## Dependence of the in-plane stress of LaYO3 (P-3m1) on biaxial strain in the (0001) plane, with a search for a set value

Calculations with PET-OMat-S in UPET 0.3.1 serve to establish the biaxial strain in the (0001) plane at which LaYO3 (P-3m1) attains an in-plane stress of -3.441 GPa, within 0.700 GPa. The available runs are restricted to the settings -3, -1.5, +1.5 and +3 %.

The first run, at +1.5 %, gives 3.270 GPa. The last value was too high. Because more stretching needs more tensile stress, the search continued at -3 %, where the value is -7.840 GPa.

A linear estimate from the last two runs places the target near -1.2 %. The closest setting available, -1.5 %, yields -3.835 GPa. This lies within the tolerance, and the search is complete after three runs.